At which thickness of a film with (0001) faces does Ni (hcp) reach a mean nearest-neighbour distance of 2.4304 Å, to within 0.0010 Å? This is settled by PBEsol calculations run in VASP. We can run at 4, 8, 12.1 and 16.1 Å, with nothing in between.

First run at 16.1 Å: 2.4367 Å.

With the starting run at the edge of the range and its value too high, all remaining candidates lie on one side. Result for 12.1 Å: 2.4345 Å.

Going further in the same direction, to 8 Å, gives 2.4310 Å, since the last step did not go far enough.

This meets the tolerance. Search finished.